**Finding a crystal with the right mean nearest-neighbour distance among crystals of space group I-4m2**

We want to find, among 11 crystals of space group I-4m2, a crystal with a mean nearest-neighbour distance of 2.1050 Å, allowing 0.0200 Å either way. The mean nearest-neighbour distance is calculated for one candidate after another with PET-MAD-S 1.6 in UPET.

Before starting, it helps to list what we already know: the mean atomic mass of every candidate.

| candidate | mean atomic mass (u) |
|---|---|
| SnSeSN2 | 51.55 |
| AlGa2Sb3 | 88.62 |
| SrCaHgSn | 111.75 |
| Si9Sn | 37.15 |
| YSc2GaN4 | 38.07 |
| ZrHfW2N4 | 86.68 |
| Ga5Sb4As | 91.06 |
| In5SbP4 | 81.98 |
| Cd2PbS3 | 88.03 |
| TiSiO4 | 23.32 |
| LiTa2SbN4 | 68.33 |

Earlier results for crystals of space group I-4m2 show that those with a higher mean atomic mass mostly have a larger mean nearest-neighbour distance. We can use this to guide our choice.

1. The first candidate is ZrHfW2N4, and its mean nearest-neighbour distance comes out as 2.1915 Å.
2. To bring the value down toward the target, we try In5SbP4, with a lower mean atomic mass of 81.98 u. The result is 2.5913 Å.
3. With In5SbP4, the search moved away from the target despite the rule of thumb. The mean atomic mass does not decide everything, and we continue. We are above the target, so we go to SnSeSN2, whose mean atomic mass of 51.55 u is lower. This gives 2.1105 Å.

This crystal matches the target closely enough, and the search is complete.